**Search among crystals that contain silicon for a given mean nearest-neighbour distance**

This section searches 8 crystals that contain silicon for one with a mean nearest-neighbour distance of 1.6941 Å to within 0.0200 Å, calculating the mean nearest-neighbour distance of each candidate in turn with revPBE+D3(BJ) in VASP. The mean atomic mass of each candidate is already known:

| candidate | mean atomic mass (u) |
|---|---|
| SiC (zinc blende) | 20.05 |
| Si2CO2 (I-4m2) | 20.04 |
| BaAlSiH (P3m1) | 48.35 |
| SiGe3 (P3m1) | 61.49 |
| SiGe3O8 (P3m1) | 31.16 |
| SiGeO4 (P6_3mc) | 27.45 |
| SiGeO4 (Cmmm) | 27.45 |
| SiO2 (P6_3/mmc) | 20.03 |

Among crystals that contain silicon, a higher mean atomic mass mostly goes with a larger mean nearest-neighbour distance, according to earlier results. The choice of the next candidate follows this trend.

Run 1: SiGeO4 (P6_3mc), mean nearest-neighbour distance 1.6376 Å.

The result is too low. BaAlSiH, with a higher mean atomic mass of 48.35 u, follows and gives 2.1288 Å.

By a linear estimate, the target corresponds to a mean atomic mass of roughly 29.85 u. Of those left, SiGe3O8, at 31.16 u, is the closest and yields 1.6924 Å.

This crystal satisfies the tolerance for the target value 1.6941 Å, which ends the search after three runs.